Using PBE in the unnamed plane-wave code, we search for the pressure at which the mean nearest-neighbour distance of YAlIn2N4 (I4/mmm) equals 2.1413 Å, give or take 0.0010 Å. Calculations are available only at 0, 2, 4 and 8 GPa, so the answer has to be one of these settings.

The search opens with a run at 0 GPa, which gives 2.1622 Å. The value so far is too high. Since pressure usually brings the atoms closer together, the next setting to try is 4 GPa, which gives 2.1515 Å. From a straight line through the two latest points, the target should lie at roughly 7.8 GPa. A run at 8 GPa, the nearest setting to this, yields 2.1412 Å. Since this is within the tolerance of the target value, the search is complete after three runs.

The following table summarises each run in turn, from first to last.

| pressure (GPa) | mean nearest-neighbour distance (Å) |
|---|---|
| 0 | 2.1622 |
| 4 | 2.1515 |
| 8 | 2.1412 |